For ZnSiN2 (P3m1), the biaxial strain in the (0001) plane is varied until the minimum direct gap reaches 0.671 eV within 0.010 eV, with each run calculated by PBEsol in GPAW. The choice is limited to -0.75, 0, +0.75 and +1.5 %, because runs were possible only at these settings.

At +1.5 %, the first calculation gives 0.602 eV.

With the first run at the limit of the range and its value too low, only the settings on the far side were left to try. +0.75 % came next and gave 0.672 eV. This meets the target within the tolerance, which ended the search.